Finding among crystals of three elements a crystal with a target minimum direct gap

The target was a minimum direct gap of 4.3 eV, with a tolerance of 0.1 eV, and the candidates were 15 crystals of three elements. Each run used rSCAN in GPAW 26.7.0 and covered a single candidate. From earlier calculations, the volume per atom was available for all candidates, as shown here.

```
candidate         structure  volume per atom (Å³)
LiAlSi         half-Heusler                17.254
LuGaO3     cubic perovskite                11.003
Ga4As3P               P-43m                22.289
SnSiO4                 Cmmm                 9.827
GaCuS2                I-42d                18.733
MgZn2Se3               P3m1                23.793
RbMgF3     cubic perovskite                13.276
HfPdGe         half-Heusler                18.875
Cd2TeSe               P-4m2                31.787
TiSnCl6               Fm-3m                33.754
SiSnC2                 P3m1                13.093
ScNiBi         half-Heusler                19.934
LuNiBi         half-Heusler                21.338
InTlTe2              I4/mcm                34.031
TiPtSi         half-Heusler                16.857
```

The choice was guided by earlier results for crystals of three elements: among them, a larger volume per atom mostly came with a smaller minimum direct gap.

Starting with ScNiBi, we found a minimum direct gap of 1.2 eV.

Since the value was below the target, the search moved to a smaller volume per atom with LuGaO3, at 11.003 Å³, which gave 4.3 eV.

This crystal fell within the tolerance, so the search was complete after two runs.